Using LDA in SIESTA, we look for the biaxial strain in the (100) plane that gives Ni4SiGe3 (Pm) a density of 8.01 g/cm³, within 0.01 g/cm³. Only a discrete set of settings can be examined here, namely -2.4, -1.6, -0.8 and 0 %.

A first calculation at 0 % yields 7.97 g/cm³. The value so far is too low. Since stretching a crystal usually lowers its density, the next setting lies on the side that corrects this, and it is -0.8 %. It gives 8.01 g/cm³. This lies within the tolerance of the target, so the search ends after two runs.